### Identification among crystals of space group Pmm2 that contain molybdenum of a crystal with a given formation energy

The aim is to identify, among 9 crystals of space group Pmm2 that contain molybdenum, one whose formation energy equals -0.1459 eV/atom within 0.0200 eV/atom. Each candidate is calculated separately in UPET 0.3.1 using PET-OMat-S. The table below shows the mean nearest-neighbour distance of each candidate, as obtained in earlier calculations.

```
candidate   mean nearest-neighbour distance (Å)
Nb2V3Mo3                                 2.6494
Nb3AlCuMo3                               2.5925
ZrTiMo2N4                                2.1594
NbPtIrMo5                                2.5683
Ti2VMoSi4                                2.5695
TaCrMo2P4                                2.4296
Ru12WMo3                                 2.6884
NiMoSiGe                                 2.5470
CrNi6Mo                                  2.4754
```

Among crystals of space group Pmm2 that contain molybdenum, earlier results indicate that a larger mean nearest-neighbour distance mostly goes with a higher formation energy. The choice of candidates follows this trend. For the first candidate, TaCrMo2P4, the calculation yields -0.6544 eV/atom. This lies below the target. With its larger mean nearest-neighbour distance of 2.6494 Å, Nb2V3Mo3 is calculated next and gives -0.0395 eV/atom. A straight line through the last two results puts the target at a mean nearest-neighbour distance of about 2.6114 Å. Among the remaining candidates, Nb3AlCuMo3 comes nearest, with 2.5925 Å, and it gives -0.0228 eV/atom. The calculation for Nb3AlCuMo3 does not follow the rule of thumb, as the result moves away from the target. Other factors besides the mean nearest-neighbour distance therefore play a part, and further candidates are examined. With the value too high, NiMoSiGe is chosen next for its smaller mean nearest-neighbour distance of 2.5470 Å. The calculation returns -0.1499 eV/atom. With this result inside the tolerance, the crystal sought has been found after four runs.